## A search for a target lattice parameter a of Ga5InN6 (Cm) by adjusting the share of Ga replaced by Al

The question here is which share of Ga replaced by Al brings the lattice parameter a of Ga5InN6 (Cm) to 16.8422 Å within 0.0200 Å. It is answered with PET-MAD-S 1.6 calculations in UPET. At settings other than 0, 20, 60, 80 and 100 %, no runs could be done.

The first run, at 80 %, gives 16.6289 Å. This lies below the target. To find out which way to go, a second run is made at 60 %, and it gives 16.6772 Å. The direction was right, but the step was too small. A run further on, at 0 %, gives 16.9078 Å. A straight line through the last two runs reaches the target at about 17 %. The nearest available setting is 20 %, which gives 16.8548 Å. This meets the target within the tolerance, which ended the search.